Among 13 crystals that contain tellurium, we look for a density of 5.4 g/cm³ with a tolerance of 0.1 g/cm³. The density of each candidate is calculated with rVV10 in Quantum ESPRESSO, one at a time. The mean atomic mass is known for all candidates and is given below.

| candidate | structure | mean atomic mass (u) |
|---|---|---|
| Bi2Te3 | R3m | 160.15 |
| SiTe2 | CdI2 type | 94.43 |
| In2Bi2Te5S | Pm | 131.77 |
| Ga4TeSeS2 | P3m1 | 68.70 |
| ScGaGe2Te5 | P3m1 | 99.77 |
| TaWTe4 | P-3m1 | 145.86 |
| GeTe | rock salt | 100.11 |
| Sc2Ge2Te5 | P-3m1 | 97.02 |
| Bi2Te2Se | Cm | 150.43 |
| Bi4Te3 | R-3m | 174.10 |
| Hf3Te2 | I4/mmm | 158.13 |
| PtMo3Te8 | Pmm2 | 125.31 |
| SnBiSbTe4 | R3m | 137.12 |

Earlier results for crystals that contain tellurium show that those with a higher mean atomic mass mostly have a higher density. This rule guides the choice of the next candidate. Starting with Bi4Te3, we obtain 8.0 g/cm³. To lower the result, we choose a lower mean atomic mass. The candidate In2Bi2Te5S (131.77 u) gives 6.7 g/cm³. Linear estimate: a mean atomic mass of about 89.44 u. Nearest candidate left: SiTe2, with 94.43 u. Result: 5.5 g/cm³. The result lies within the tolerance around the target, which makes this crystal the answer to the search.